### GaInAs2 (R-3m): finding the biaxial strain in the (11-20) plane that gives the wanted density

We look for the biaxial strain in the (11-20) plane at which the density of GaInAs2 (R-3m) reaches 6.184 g/cm³, within 0.006 g/cm³, and answer this with CHGNet 0.3.0 calculations in the chgnet package. At present the workflow accepts just the settings -0.75, 0, +0.75 and +1.5 %.

We start at −0.75 % and get 6.296 g/cm³.
The last run leaves the value too high. It is known that stretching a crystal usually lowers its density. Accordingly, the next run takes +0.75 %, giving 6.216 g/cm³.
Drawing a straight line through the last two results, we expect the target at about +1.35 %. The closest setting we can use is +1.5 %, which gives 6.186 g/cm³.
That meets the tolerance, and the search for 6.184 g/cm³ ends here.